Which of 11 crystals that contain tellurium has a formation energy of -0.329 eV/atom, within 0.020 eV/atom? We calculate the formation energy one candidate at a time with PBE+D3 in CP2K.

We list the known mean atomic mass for each candidate here.

```
candidate    structure  mean atomic mass (u)
In6Te4Se3S2         Cm                100.02
LiAlTe2           Amm2                 72.28
Ag4Te6CO         P-62m                102.09
In2TeSe            R3m                109.05
MgZn3HgTe5         R3m                105.90
LiGa2AgTe4         I-4                 95.58
Zn3HgTe4          P3m1                113.39
BiSb3Te5Se          Cm                129.12
BiSbTe2Se         C2/m                132.98
Hg4Te2SeS         Aem2                146.07
Ag2HgSiTe4       I-42m                119.35
```

Earlier results for crystals that contain tellurium show that those with a higher mean atomic mass mostly have a higher formation energy, which guides our choice among them.

Our first calculation, for In6Te4Se3S2, yields -0.463 eV/atom.

The value is too low, and Zn3HgTe4, having a higher mean atomic mass of 113.39 u, is therefore examined. It gives -0.335 eV/atom.

This crystal fits the search, and no further candidates need to be checked.